This memo describes a search for the biaxial strain in its plane at which InS (single layer) has a minimum direct gap of 1.78 eV, with a tolerance of 0.05 eV. The calculations use HSE06@PBE in GPAW. The geometries were taken from an earlier relaxation with PBEsol. Calculations are available only at the following settings: 0, +1.5, +3 and +6 %.

At 0 %, the initial run gives 2.85 eV. With the first run at the limit of the range giving too high a value, the remaining settings all lie on one side of it. Of these, +3 % is taken next. The result is 2.27 eV. A linear estimate from the last two runs places the target near +5.5 %. The run is therefore made at +6 %, the closest available setting, and gives 1.76 eV. This satisfies the tolerance, and the search is concluded.